To find which of 11 crystals of space group Cm that contain sulfur reaches a formation energy of -0.4748 eV/atom within 0.0200 eV/atom, candidates are calculated in turn with LDA in SIESTA 5.4.2. The following table lists the candidates together with their known mean atomic mass.

| candidate | mean atomic mass (u) |
|---|---|
| Cd3Te2S | 104.1 |
| ZnPb3Se2S2 | 113.6 |
| Al2Ga4Se3S3 | 55.5 |
| CaMg2CdS4 | 41.2 |
| Sn2Pb2SeS3 | 103.4 |
| Sn4Se3S5 | 72.7 |
| AlGa4InSe3S3 | 62.8 |
| MoSnS4 | 57.1 |
| Ga2In2SeS3 | 68.0 |
| Cd4TeSe2S | 95.9 |
| MgPb3Se2S2 | 108.5 |

Previous work on crystals of space group Cm that contain sulfur indicates that a higher mean atomic mass usually accompanies a higher formation energy. This relation helps decide which candidate to try next. For Ga2In2SeS3, the first candidate, the result is -0.6351 eV/atom. The result lies below the target, so the next choice is Sn4Se3S5, with a higher mean atomic mass of 72.7 u. This gives -0.4645 eV/atom. The result falls within the tolerance, so this crystal is the one sought, found after two runs.